A maximum zone-centre phonon frequency without LO shift of 539 cm⁻¹, within 10 cm⁻¹, is looked for among 12 crystals that contain nickel. Candidates are calculated singly with SevenNet-0 in SevenNet.

For reference, volume per atom is listed below for all candidates, taken from calculations made earlier.

\begin{tabular}{lrr}
\hline
candidate & structure & volume per atom (Å³) \\
\hline
Fe2CoNi & Pmm2 & 11.35 \\
MnNiPtRu & Pmmm & 13.19 \\
Fe3NiB4 & Pm & 7.93 \\
Fe2Ni & antifluorite & 13.31 \\
ZrTiNi2 & Heusler & 15.16 \\
FeCoNi2B2 & Fmm2 & 8.82 \\
Co3Ni3Pd & R3m & 11.76 \\
Ni3PtSi2 & P-3m1 & 11.94 \\
Al2NiRh & P4/mmm & 12.95 \\
Fe2Co3Ni6Pt & Pm & 11.33 \\
SrCaNi4As4 & C2/m & 17.24 \\
Fe2CoNi5 & Pmmm & 11.05 \\
\hline
\end{tabular}

The candidates were chosen with the help of a trend seen in earlier results for crystals that contain nickel: where the volume per atom is larger, the maximum zone-centre phonon frequency without LO shift is mostly lower.

The first candidate is Fe2CoNi5, for which 281 cm⁻¹ is obtained. Too low a value is found, so the search moves to a smaller volume per atom. For Fe3NiB4, with 7.93 Å³, 707 cm⁻¹ is obtained. The linear estimate from the last two results is a volume per atom of about 9.16 Å³. The remaining candidate nearest to that is FeCoNi2B2, at 8.82 Å³, and it gave 541 cm⁻¹. This crystal is therefore the one that was sought, and the search ends after three runs.